To find which of 14 crystals of three elements has a formation energy of -0.41 eV/atom within 0.10 eV/atom, I calculated the formation energy for one candidate at a time with MACE-MPA-0 in MACE.

Here are the mean nearest-neighbour distances of the candidates, taken from calculations done before:

| candidate | structure | mean nearest-neighbour distance (Å) |
|---|---|---|
| Li2InNi | F-43m | 2.6957 |
| La3InO | Pm-3m | 2.7418 |
| Ga2SbP | P-4m2 | 2.4799 |
| GaInS2 | I222 | 2.5747 |
| Ga5Sb4As | Imm2 | 2.6122 |
| TaWC2 | C2/m | 2.1681 |
| KHgO | C2/m | 2.4693 |
| AlPSe4 | I-4 | 2.2742 |
| CdTiO3 | Pnma | 2.0441 |
| Y2Hf2O7 | C2/m | 2.0258 |
| NaBiO3 | R3c | 2.1621 |
| Ta2NbGe6 | C222 | 2.6942 |
| NbAlO4 | C2/m | 1.8876 |
| TiMoC | P3m1 | 2.1155 |

Earlier results for crystals of three elements show that those with a larger mean nearest-neighbour distance mostly have a higher formation energy. That is a useful guide when choosing the next candidate.

1. The first candidate is KHgO, and its formation energy comes out at -0.81 eV/atom.
2. Too low. A larger mean nearest-neighbour distance should help, so Ga5Sb4As is next, with a mean nearest-neighbour distance of 2.6122 Å, and it gives -0.18 eV/atom.
3. Fitting a straight line to the last two results gives a mean nearest-neighbour distance of about 2.5600 Å. The remaining candidate closest to that is GaInS2 (2.5747 Å), and it comes out at -0.45 eV/atom.

So this crystal is the one, found after three runs.